Which of 11 crystals that contain bismuth has a shear modulus of 8.2 GPa, within 2.0 GPa? We calculate the shear modulus one candidate at a time with SevenNet-l3i5 in SevenNet.

Below, each candidate is listed with its formation energy from earlier calculations.

```
candidate	structure	formation energy (eV/atom)
Ni3Bi4	C2/m	-0.0080
Li5Bi	R32	-0.3151
YBi3Se2O4	Amm2	-1.4952
Ca2TaBiO6	P2_1/c	-2.4618
LuScAlBiO6	R3	-2.7512
Ba6Na2BiSbO12	R-3	-2.1803
FeRu2Bi	Heusler	0.3372
La4BiSb	Cmmm	-0.8405
LiBiO3	R-3	-1.1948
Bi5SbAs6	Cm	0.0456
Ge2BiSbTe5	P1	-0.1123
```

Among crystals that contain bismuth, a higher formation energy has mostly gone with a lower shear modulus in earlier results, and the search uses this as a guide.

1. The first candidate is LuScAlBiO6, with a shear modulus of 65.0 GPa.
2. The value lies above the target. Next is FeRu2Bi, whose formation energy of 0.3372 eV/atom is higher, and it gives 4.5 GPa.
3. The linear estimate from the last two results is a formation energy of about 0.1483 eV/atom. Bi5SbAs6, with 0.0456 eV/atom, is nearest among those left and gives 9.1 GPa.

The search is therefore over: this crystal meets 8.2 GPa.